# Screening of crystals that contain germanium for a chosen band gap

Among 14 crystals that contain germanium, one with a band gap of 0.57 eV to within 0.10 eV was sought. Candidates were calculated one at a time with SCAN in GPAW. Before these calculations, the structures had been relaxed with PBEsol.

The mean atomic mass is already known for every candidate and is listed below.

| candidate | structure | mean atomic mass (u) |
|---|---|---|
| Hf3GeO8 | P-4m2 | 61 |
| SiGe2Pb | P3m1 | 95 |
| GeO2 | P6_222 | 35 |
| SiGe | P-6m2 | 50 |
| TiGeO4 | Cmmm | 31 |
| In2Ge2O7 | C2/m | 44 |
| MgTi2GeO6 | R3 | 29 |
| GeSnTe2 | C2/m | 112 |
| Ge3N4 | P6_3/m | 39 |
| SiGe5 | I-4m2 | 65 |
| CeCu2Ge2 | I4/mmm | 82 |
| Pt2Ge | P-62m | 154 |
| SiGePbC | R3m | 80 |
| CoSiGe | P6_3/mmc | 53 |

The choice of candidates was guided by earlier results for crystals that contain germanium, in which those with a higher mean atomic mass mostly show a smaller band gap. Calculation starts with In2Ge2O7, which gives 2.59 eV. The value lies above the target. The search therefore moves to SiGe2Pb, whose mean atomic mass of 95 u is higher, and obtains 0.00 eV. Joining the last two results by a straight line gives an estimated mean atomic mass of about 84 u, and CeCu2Ge2, with 82 u, is the closest candidate left. Its result is 0.00 eV. Since the value is below the target, the next choice is SiGe5, whose mean atomic mass is lower at 65 u. The result is 0.57 eV. Because this result lies within the tolerance, this crystal is the one sought, identified after four runs.